The aim here is to find the strain along [0001] under uniaxial stress that gives CoPtO2 (R-3m) a volume per atom of 10.59 Å³, within 0.01 Å³. All runs use PET-OMat-S, in UPET 0.3.1. The calculations cover only the settings 0, +1, +2 and +3 %.

A first run is made at +3 %. The result is 10.64 Å³. The next run uses +2 % and gives 10.59 Å³. This choice follows from the last result, which was too high, and from the fact that stretching a crystal usually gives it more volume. This lies close enough to the target of 10.59 Å³. The search stops after two runs.